Locating the pressure at which W (bcc) attains a prescribed lattice parameter a

Calculations with PBEsol in VASP are used to determine the pressure at which W (bcc) attains a lattice parameter a of 3.1302 Å, to within 0.0020 Å. It should be kept in mind that the available settings are restricted to 0, 4, 8 and 12 GPa, and no calculation can be performed between or beyond them.

The first run, at 0 GPa, gives 3.1552 Å. It is known that pressure usually shortens the lattice parameters. With the current value too high, this fixes the side on which the search must continue, and the run with 8 GPa returned 3.1309 Å. This lies within the tolerance, and the search ends here.